Our target is a volume per atom of 21.13 Å³, with a tolerance of 0.40 Å³, somewhere among 8 crystals that contain gallium. We calculate the candidates one by one with LDA in CP2K 2026.2.

We already have the mean atomic mass for all candidates, as listed here.

```
candidate         mean atomic mass (u)
Al2Ga5InAs8 (Cm)                 69.80
GaInBiAs (R3m)                  117.11
GaIn4BAs6 (Cm)                   82.45
AlGa2InAs4 (Cm)                  72.62
GaAs (rock salt)                 72.32
Ga2InSb2As (Cm)                  95.45
Ga4SbAs3 (Amm2)                  78.18
Sc2AlGaN4 (R3m)                  30.33
```

The search is guided by a trend seen in earlier results for crystals that contain gallium. Those with a higher mean atomic mass mostly also have a larger volume per atom.

The search begins with Ga2InSb2As, whose volume per atom is 27.72 Å³. That is too high, so the next candidate has a lower mean atomic mass: GaAs, with 72.32 u. It gives 18.32 Å³. Drawing a straight line through the last two results, we expect the target near a mean atomic mass of 79.23 u. The closest remaining candidate is Ga4SbAs3 at 78.18 u, which gives 23.64 Å³. A linear estimate based on the last two results points to a mean atomic mass of about 75.42 u. The nearest candidate still available is AlGa2InAs4, with 72.62 u. It gives 23.52 Å³. The search ends here without a match. Judging from the results so far and the rule that guided the search, the crystal we want should have a mean atomic mass between 72.32 u and 72.62 u, but none of the untried candidates falls in that range. The closest result was that of AlGa2InAs4, at 23.52 Å³.